Goal: find the shear strain between [11-20] and [1-100] at which the mean nearest-neighbour distance of GeBi4Te7 (P-3m1) equals 3.0573 Å to within 0.0020 Å. Method: rev-vdW-DF2 calculations in VASP. Only the following settings can be used in a run: 0, +2.25, +4.5 and +6.75 %.

Starting at 0 %, the calculation gives 3.0825 Å.

The result of the first run, made at the edge of the range of settings, was above the target. This leaves settings on one side only. Of these, +4.5 % is run next, with the result 3.0576 Å. This result is within the tolerance, and the search ends after two runs.